Using SIESTA with LDA, the ionisation energy is calculated for one candidate at a time, to find which of 10 films that contain antimony has a value of 5.15 eV, within 0.09 eV. For the relaxation of the crystal structures, r2SCAN was used, a different method from the one behind these values. For each candidate, the band gap has been calculated before, and the values are given in the table below.

\begin{tabular}{lrrr}
\hline
candidate & crystal structure & film & band gap (eV) \\
\hline
Sr2Ca2BiSbO(100) & I4mm & 9.5 Å & 0.5 \\
CdSb(010) & Pbca & 12.4 Å & 0.5 \\
Na3SbS4(001) & I-43m & 14.2 Å & 2.0 \\
ScNiSb(110) & half-Heusler & 12.8 Å & 0.2 \\
AlGaSbAs(11-20) & P3m1 & 6.3 Å & 0.5 \\
AlGa2SbAs2(11-20) & P3m1 & 8.2 Å & 0.9 \\
GaSb(10-10) & wurtzite & 11.2 Å & 0.4 \\
NaSbO3(100) & Pnma & 11.0 Å & 0.8 \\
Ga3Sb2P(100) & Imm2 & 8.3 Å & 0.8 \\
In2SbAs(11-20) & P3m1 & 6.7 Å & 0.7 \\
\hline
\end{tabular}

Previous results for films that contain antimony indicate that the ionisation energy is mostly higher where the band gap is larger. This relation guided the search.

CdSb(010) is calculated first, with a result of 4.61 eV. The result lies below the target, so NaSbO3(100) is tried next, as its band gap is larger (0.8 eV). It gives 6.21 eV. Since the result is above the target, a crystal with a smaller band gap is chosen next. This is In2SbAs(11-20), whose band gap is 0.7 eV, and it gives 5.12 eV. The result is within the tolerance, which means this crystal is the answer, found after three runs.